## Searching crystals of space group F-43m for a set formation energy

Which of 9 crystals of space group F-43m had a formation energy of -1.241 eV/atom, within 0.070 eV/atom? We calculated one candidate after another with PBE+D3(BJ) in CP2K 2026.2.

Values of mean nearest-neighbour distance for all candidates were already available from earlier calculations:

| candidate | mean nearest-neighbour distance (Å) |
|---|---|
| Ag2HgSi | 2.8622 |
| Ag2HgBi | 3.0617 |
| Lu4MgHgS8 | 2.5601 |
| Ag2HgGe | 2.9049 |
| GeSn14C | 2.6333 |
| ZnIn4CdO8 | 2.1471 |
| ZnSO4 | 1.5601 |
| Ag2HgSn | 3.0001 |
| HgSO4 | 1.6118 |

We relied on a trend seen earlier for crystals of space group F-43m, where those with a larger mean nearest-neighbour distance mostly also had a higher formation energy.

1. The formation energy of Ag2HgSn, the first candidate, was 0.125 eV/atom.
2. This was too high, so the next candidate had a smaller mean nearest-neighbour distance: HgSO4, at 1.6118 Å. It gave -0.717 eV/atom.
3. The result was above the target, so ZnSO4 came next, at a smaller mean nearest-neighbour distance of 1.5601 Å. It gave -1.218 eV/atom.

This was the crystal being looked for, and the search ended there.